Target band gap for Na2Se (antifluorite): a search over thickness of a film with (110) faces

The aim is to find the thickness of a film with (110) faces at which Na2Se (antifluorite) has a band gap of 2.01 eV, to within 0.01 eV. I use PBE in VASP. The settings I can compute are limited to 4.8, 9.7, 14.5 and 19.3 Å.

The first run, at 14.5 Å, gives 1.94 eV.
The value falls short of the target. With only one run I cannot tell which way to go, so I try 4.8 Å, which gives 2.08 eV.
Runs at 4.8 Å and 14.5 Å enclose the target, so I go to 9.7 Å. It gives 2.01 eV.
It matches the target of 2.01 eV within the tolerance. Search complete.